At which strain along [0001] under uniaxial stress does the density of In6WO12 (R-3) come to 7.47 g/cm³, within 0.01 g/cm³? I settle this with PBEsol calculations in VASP 6.6.1. My calculations are restricted to the settings 0, +1.2, +2.4 and +3.6 %, so I cannot evaluate any value in between.

I start at 0 %. The result is 7.53 g/cm³. So far the value is too high. It is known that stretching a crystal usually lowers its density. I therefore choose +1.2 % as the next setting and obtain 7.50 g/cm³. I estimate the target at about +2.4 % with a straight line through the previous two runs. Running at +2.4 %, the nearest setting, I obtain 7.47 g/cm³. This is within the tolerance, so I stop here.